The question is at which strain along [11-20] under uniaxial stress the uniaxial stress of Si2GeSn (P3m1) equals 1.4 GPa, to within 0.3 GPa. It is answered by PET-OMat-S calculations carried out in UPET. Runs are available only at the following settings: -3, -1.5, +1.5 and +3 %.

At -3 %, the calculated value is -3.1 GPa. The current result is too low. It is known that more stretching needs more tensile stress. Accordingly, -1.5 % is chosen next. Result: -1.5 GPa. A straight line through the last two runs reaches the target at about +1.2 %. The nearest available setting is +1.5 %, which gives 1.3 GPa. The search is terminated: the tolerance is satisfied after three runs.